### Crystals of space group I-4: screening by minimum direct gap

Which of 11 crystals of space group I-4 has a minimum direct gap of 1.57 eV, within 0.10 eV? Candidates are calculated one at a time with r2SCAN in the unnamed plane-wave code.

The table below collects the formation energy of each candidate, known from previous calculations.

| candidate | formation energy (eV/atom) |
|---|---|
| Zn4BeSe5 | -0.859 |
| Sr2SiGeN4 | -1.019 |
| MgAlGaSe4 | -1.053 |
| Ga2CdO4 | -1.790 |
| Ca2SiGeN4 | -1.113 |
| ZrHfGe2O8 | -2.816 |
| BeCdSi2As4 | -0.212 |
| In2CuAgS4 | -0.621 |
| Al2CuAgTe4 | -0.426 |
| MgGaInTe4 | -0.620 |
| Hf2NbAlO8 | -3.408 |

For crystals of space group I-4, past results show a higher formation energy usually together with a smaller minimum direct gap. Candidates are picked accordingly. First candidate: Ga2CdO4, with a minimum direct gap of 2.35 eV. Above target, so the next pick is MgAlGaSe4, whose formation energy, -1.053 eV/atom, is higher. Result: 2.93 eV. Against expectation, MgAlGaSe4 lands further from the target. Clearly formation energy is not the only factor, and the search continues. With the value too high, BeCdSi2As4 comes next for its higher formation energy of -0.212 eV/atom, and it gives 1.54 eV. Close enough to 1.57 eV. This crystal is the one, found after three runs.